# Searching films with (100) faces that contain nickel for a target maximum atomic spin moment

Which of 9 films with (100) faces that contain nickel had a maximum atomic spin moment of 3.0 μB, within 0.1 μB? To find out, we calculated the maximum atomic spin moment of one candidate at a time, using PBE in Quantum ESPRESSO. For each candidate, the mean nearest-neighbour distance was available from earlier calculations, and we gathered these values into the table below.

```
candidate,crystal structure,film,mean nearest-neighbour distance (Å)
AlCoNi3Pt(100),–,"13 Å, Al at the surface",2.5003
Fe5Ni(100),Cmmm,8.1 Å,2.4368
CoNi3PdPt(100),–,"13 Å, Pd at the surface",2.5186
Fe2CoNi(100),I4/mmm,7.3 Å,2.4783
NiPd(100),C2/m,13.0 Å,2.5394
CoNi3Pt2(100),–,"13 Å, Pt at the surface",2.5360
BaCoNiAs2(100),I-4m2,6.1 Å,2.4934
Ni3Pt2(100),–,"8 Å, Pt at the surface",2.5557
NiPt2Mo(100),–,"9 Å, Ni at the surface",2.6063
```

Among films with (100) faces that contain nickel, a larger mean nearest-neighbour distance had mostly gone together with a smaller maximum atomic spin moment in earlier results. This pattern helped us decide which candidate to try.

The first candidate was NiPt2Mo(100), and its maximum atomic spin moment came out as 0.1 μB. The result was below the target. We therefore picked Fe2CoNi(100), with a smaller mean nearest-neighbour distance of 2.4783 Å, and got 3.0 μB. This crystal met the target of 3.0 μB within the tolerance, so we stopped.